**Finding the pressure at which Ga2Cu2Se3S (C2) reaches a target mean nearest-neighbour distance**

The goal is to find the pressure that brings the mean nearest-neighbour distance of Ga2Cu2Se3S (C2) to 2.313 Å, with a tolerance of 0.002 Å. Each run is an HSE06 calculation in the unnamed plane-wave code. You can only run the calculation at the following settings: 0, 1, 2, 3 and 4 GPa.

The calculation at 0 GPa comes out at 2.351 Å. At this point the result is too high, and pressure usually brings the atoms closer together. The search therefore continues with 1 GPa, which yields 2.341 Å. Fitting a straight line through the last two runs gives about 3.8 GPa for the target. The next run is therefore at 4 GPa, the nearest available setting, and gives 2.313 Å. We are within the tolerance now, so the search stops here after three runs.